Problem: which of 8 crystals of space group Pmn2_1 has a band gap of 2.50 eV, within 0.20 eV? The band gap is calculated for one candidate at a time with HSE06@PBE in GPAW. Structural relaxation was not part of these runs: it had been done before with PBEsol.

The candidates, with their known mean atomic mass, are:

```
candidate  mean atomic mass (u)
CdHgS2                       94
AgAsF4                       43
Zn3WN4                       55
KAsF4                        32
MgCd2S3                      58
Sr2Li2TeC                    55
HfGeO4                       53
Sn2SeS                       87
```

For crystals of space group Pmn2_1, a higher mean atomic mass mostly goes with a smaller band gap, as earlier results show. We use this to choose.

The first candidate is Sn2SeS, whose band gap comes out as 0.94 eV. As the value falls short of the target, the next candidate should have a lower mean atomic mass. This is MgCd2S3, at 58 u, which gives 2.51 eV. This is the crystal we were looking for, so the search ends.